Finding a crystal with a wanted minimum direct gap among crystals of space group P4/mmm

Here we look for a crystal with a minimum direct gap of 0.4 eV, within 0.1 eV, among 10 crystals of space group P4/mmm. One candidate at a time is calculated with PW91 using SIESTA 5.4.2. One detail to keep in mind is that the crystal structures were relaxed with PBE before these calculations were made.

The mean atomic mass of each candidate is already known, as listed in the table below.

```
candidate    mean atomic mass (u)
BaCaZr2O6                    45.6
Ba2HfTiO6                    59.7
Sr2ZrTiO6                    41.0
SrLi4Se2Br2                  48.1
Ca2TiSiO6                    25.2
Ba2ZrTiO6                    51.0
ScTaPb2O6                    73.6
CaZr2PbO6                    52.6
Pb2SeS                      131.4
Sr2ZrSnO6                    48.1
```

What do earlier results for crystals of space group P4/mmm tell us? Mostly, a higher mean atomic mass goes together with a smaller minimum direct gap, and we will let this guide the choice.

Starting with BaCaZr2O6, the calculation yields 3.5 eV. The value lies above the target. A crystal with a higher mean atomic mass is therefore next: ScTaPb2O6, whose mean atomic mass is 73.6 u. It gives 2.1 eV. That is too high, so next is a crystal with a higher mean atomic mass: Pb2SeS, at 131.4 u. It gives 0.4 eV. That value is close enough to the target of 0.4 eV, and this crystal is the one the search was after. It took three runs.